We look for the pressure at which ScRu (CsCl type) has a melting point of 2649 K. A result within 40 K of this counts as a match. All runs use PBEsol in VASP. A machine-learned potential gave a first melting point, which was then corrected to PBEsol. The settings available to us are limited to 0, 4, 8, 12 and 16 GPa, so the search has to stay within these values.

The search starts at 0 GPa, where the result is 1831 K. A value that is too low at an extreme setting narrows the search a good deal: only the settings on one side are left. Following this, we move on to 4 GPa. The calculation gives 2100 K.

A linear estimate from the last two runs puts the target at about 12.2 GPa. The nearest setting we can use is 12 GPa, which gives 2471 K. A straight line through the last two runs reaches the target at about 15.8 GPa. The nearest setting available is 16 GPa, and it gives 2626 K. We have reached 2649 K within the tolerance, and the search ends here.